This page tracks a search through 8 crystals of space group Pm for a mean nearest-neighbour distance of 2.300 Å within 0.030 Å, with each candidate calculated separately in CP2K at the LDA level.

The mean atomic mass is already known for every candidate and is listed below.

| candidate | mean atomic mass (u) |
|---|---|
| CdSiH2O4 | 25.81 |
| YAlGa3In3N8 | 48.85 |
| Bi2Sb2Te2Se3S | 118.57 |
| Al2Ga2SbN3 | 44.65 |
| Si5Ge3C4 | 33.86 |
| Al2Ga2SbP3 | 51.01 |
| Ga3AlN4 | 36.52 |
| Zn2Hg2Te3Se | 124.21 |

Earlier results for crystals of space group Pm show that those with a higher mean atomic mass mostly have a larger mean nearest-neighbour distance, and this guides which candidate to try next.

The first candidate is CdSiH2O4, and its mean nearest-neighbour distance comes out as 1.385 Å. Below target. The next choice is Bi2Sb2Te2Se3S, with a higher mean atomic mass of 118.57 u. Its result is 2.842 Å. That is too high, so a crystal with a lower mean atomic mass is next: YAlGa3In3N8, whose mean atomic mass is 48.85 u. It gives 1.986 Å. Because the result is too low, we choose Al2Ga2SbP3 next, whose mean atomic mass of 51.01 u is higher. Its value is 2.379 Å. The search ends here without a match. Going by the results so far and the rule that guided the search, the crystal we are after should have a mean atomic mass between 48.85 u and 51.01 u, but none of the candidates we have not yet tried falls in that range. The closest result came from Al2Ga2SbP3, at 2.379 Å.